# Identifying a crystal among crystals of space group Immm with a required maximum zone-centre phonon frequency without LO shift

The aim is to find, among 16 crystals of space group Immm, a crystal whose maximum zone-centre phonon frequency without LO shift is 690.0 cm⁻¹ to within 20.0 cm⁻¹. Candidates are calculated one after another using PBEsol in the unnamed code.

For each candidate, the bulk modulus has already been calculated. These values are as follows.

```
candidate   bulk modulus (GPa)
Rh2Ru                    314.2
InCuAu2Sn2                92.1
Zr2AlSi2                 140.7
PdW2B2                   316.9
Mg2SnSe3                  60.4
Y3In2N5                  168.1
La5As4P                   72.4
Ta2VC3                   330.3
Ti3CN2                   290.1
VNi2                     237.6
Na3Ag2Cl5                 35.8
Mg2SnS3                   69.7
NaLi2F3                   60.4
Hf2GeSnO8                211.9
V3CN2                    332.0
Mg2SnTe3                  48.7
```

Earlier results for crystals of space group Immm show that those with a higher bulk modulus mostly also have a higher maximum zone-centre phonon frequency without LO shift. This relation guides the choice of the next candidate.

NaLi2F3 is calculated first. Its maximum zone-centre phonon frequency without LO shift is 430.3 cm⁻¹.

Since the value falls short of the target, the next candidate has a higher bulk modulus. This is Y3In2N5 (168.1 GPa), which yields 570.1 cm⁻¹.

The straight line through the two most recent results reaches the target near a bulk modulus of 260.5 GPa. VNi2, with 237.6 GPa, is the closest candidate left. Its result is 278.2 cm⁻¹.

VNi2 does not follow the expected trend: its result lies further from the target. This shows that bulk modulus is not all that counts. The search continues. Being too low, the last result points to a higher bulk modulus. V3CN2, with 332.0 GPa, is calculated next and gives 701.9 cm⁻¹.

This is the crystal that was sought, and the search ends here.